# Finding the thickness of a hydrogen-capped film with (11-20) faces that gives Si3Sn (P3m1) a wanted ionisation energy

We look for the thickness of a hydrogen-capped film with (11-20) faces that brings the ionisation energy of Si3Sn (P3m1) to 4.7 eV, allowing a deviation of 0.1 eV. The runs are r2SCAN calculations carried out in VASP. Calculations are available only at 4, 6, 8 and 10 Å, so the answer has to be chosen from among these settings.

Starting at 4 Å, the result is 5.7 eV.

We started at one end of the available settings, and the value there is too high. Only the settings on the opposite side can help, so the next run uses 8 Å and yields 4.9 eV.

The last step went the right way but not far enough, so the next run is at 10 Å, further on. It gives 4.7 eV.

That is close enough to the target, and the search is complete after three runs.